Using PET-OMAD-S in UPET 0.3.1, we calculate the Debye temperature of 12 crystals that contain magnesium one by one until a value of 403.6 K, within 9.0 K, is found.

Earlier calculations give the volume per atom for every candidate, as listed in the following table.

```
candidate      structure  volume per atom (Å³)
MgGa2GeN4            I-4                11.549
Mg2ZnCdHg2Te6       Pmm2                32.977
Mg6Cd2SeS7            Cm                23.523
MgTiS3               R-3                18.692
K3NaMg4Sb4          I4mm                30.176
MgTa2O6             C2/m                12.344
LiMgRhSn           F-43m                15.919
MgCd3Te2S2          P3m1                28.675
Y4MgZnSe8          F-43m                26.755
Mg2TeS              P3m1                27.492
MgCd3TeSe3          P3m1                29.261
Mg4Zn2Te3S3           Cm                26.122
```

Among crystals that contain magnesium, a larger volume per atom mostly goes with a lower Debye temperature, according to earlier results. The search uses this trend.

As the first candidate, MgGa2GeN4 has a Debye temperature of 614.1 K.

Since the result exceeds the target, the next candidate has a larger volume per atom. This is Mg6Cd2SeS7 (23.523 Å³), which gives 267.4 K.

From the last two results, a linear estimate suggests a volume per atom of about 18.819 Å³. Among the remaining crystals, MgTiS3 (18.692 Å³) is closest, and its value is 405.9 K.

This matches the target of 403.6 K, so the search ends with this crystal.